Crystals of space group R3 screened for a target band gap

This search covers 12 crystals of space group R3. The goal is a band gap of 0.4 eV, within 0.1 eV. Candidates are calculated one at a time with LDA in CP2K. The structures used here come from an earlier relaxation with PBEsol. For all candidates, the mean atomic mass is known in advance. It is listed below.

\begin{tabular}{lr}
\hline
candidate & mean atomic mass (u) \\
\hline
AlFeBi2O6 & 60 \\
AlGa2InO6 & 38 \\
YScGa2O6 & 37 \\
CoNi3Sn4 & 89 \\
TiFe2BiO6 & 46 \\
Sc2AlInSe6 & 71 \\
Zr3Si3N8 & 34 \\
CoNi3Ge4 & 66 \\
CoNi3Si4 & 43 \\
AlNiBi2O6 & 60 \\
InCo3O6 & 39 \\
Al3GaO6 & 25 \\
\hline
\end{tabular}

Earlier results for crystals of space group R3 show a trend. Those with a higher mean atomic mass mostly have a smaller band gap. We use this to choose the next candidate.

The first candidate is CoNi3Si4. Its band gap comes out as 0.0 eV. We are below the target. Next is AlGa2InO6, with a lower mean atomic mass of 38 u. Its result is 2.6 eV. By a straight line through the last two results, we need a mean atomic mass of about 42 u. InCo3O6 has 39 u, the nearest value left. Its result is 0.4 eV. This is the crystal we were looking for. The search stops here.